### Screening crystals of space group R-3m that contain palladium for a desired Debye temperature

Calculations with EAM in LAMMPS 22 Jul 2025 are used to find, among 10 crystals of space group R-3m that contain palladium, a crystal with a Debye temperature of 324.28 K, within 4.00 K. The candidates are treated one at a time. The following table lists the volume per atom of the candidates, taken from earlier calculations.

```
candidate  volume per atom (Å³)
Co4AgPd3                 13.460
FePd4                    14.173
Pd5Pt3                   14.662
Fe4Pd                    12.180
Co3NiPd4                 13.206
Fe4Pd3                   13.201
Ni3Pd                    12.100
Co3Pd                    12.281
Co2Ni4Pd                 11.668
CoNi3Pd4                 13.202
```

The choice of candidates draws on earlier results for crystals of space group R-3m that contain palladium, which indicate that a larger volume per atom mostly goes together with a lower Debye temperature.

The search begins with Fe4Pd, for which the calculation gives 408.04 K. The result is above the target, which points to a crystal with a larger volume per atom. For FePd4, with a volume per atom of 14.173 Å³, the value obtained is 301.74 K. The straight line defined by the last two results reaches the target at a volume per atom of approximately 13.750 Å³. The next calculation is therefore made for Co4AgPd3, whose volume per atom of 13.460 Å³ is closest, and gives 341.92 K. The guiding rule, applied to the results gathered so far, confines the volume per atom of the wanted crystal to the range from 13.460 Å³ to 14.173 Å³. No candidate that remains untried lies in that range, and the search accordingly concludes after three runs. Of the crystals examined, Co4AgPd3 came closest, with 341.92 K.